Which of the aluminium-doped crystals that contain sulfur has the wanted maximum gap near the Fermi level

Search among 12 aluminium-doped crystals that contain sulfur for a maximum gap near the Fermi level of 1.112 eV, tolerance 0.060 eV. Each candidate run separately with PBE in VASP.

Distance to the site's neighbours of the candidates, from earlier calculations:

| candidate | crystal structure | defect | mean distance to neighbours (Å) |
|---|---|---|---|
| Mg2Zn2TeS3 | Amm2 | Al-doped, cell of 32 atoms | 2.4090 |
| MgPb2SeS2 | Immm | Al-doped, cell of 30 atoms | 2.5874 |
| Cd2HgSeS2 | P3m1 | Al-doped, cell of 24 atoms | 2.4086 |
| ZnHgS2 | Cm | Al-doped, cell of 36 atoms | 2.3400 |
| ZnCd2S3 | P3m1 | Al-doped, cell of 24 atoms | 2.3504 |
| SnPb2S3 | P2_1/m | Al-doped, cell of 24 atoms | 2.5094 |
| Zn2CdS3 | P3m1 | Al-doped, cell of 36 atoms | 2.3234 |
| CdS | wurtzite | Al-doped, −0.8% biaxial strain in the (0001) plane, cell of 36 atoms | 2.3129 |
| CdZnS2 | P-4m2 | Al-doped, cell of 32 atoms | 2.3135 |
| HgSO4 | – | Al-doped, sheet, cell of 24 atoms | 1.7730 |
| ZnCdSeS | P3m1 | Al-doped, cell of 32 atoms | 2.3996 |
| Zn5SeS4 | I-4 | Al-doped, cell of 30 atoms | 2.3113 |

Earlier results on aluminium-doped crystals that contain sulfur: as the distance to the site's neighbours rises, the maximum gap near the Fermi level mostly falls. A larger distance to the site's neighbours usually means a smaller maximum gap near the Fermi level. This guides which candidate to try.

Started with Al-doped CdZnS2. Got 1.395 eV.

Too high. Next comes Al-doped ZnCdSeS, whose distance to the site's neighbours is larger at 2.3996 Å. Its result is 0.932 eV.

Linear estimate: distance to the site's neighbours near 2.3661 Å. Nearest remaining candidate is Al-doped ZnCd2S3, at 2.3504 Å. Got 1.043 eV.

From the last two results, a straight line points to a distance to the site's neighbours of about 2.3198 Å. Ran Al-doped Zn2CdS3 (2.3234 Å): 1.136 eV.

This is the one. We stop here.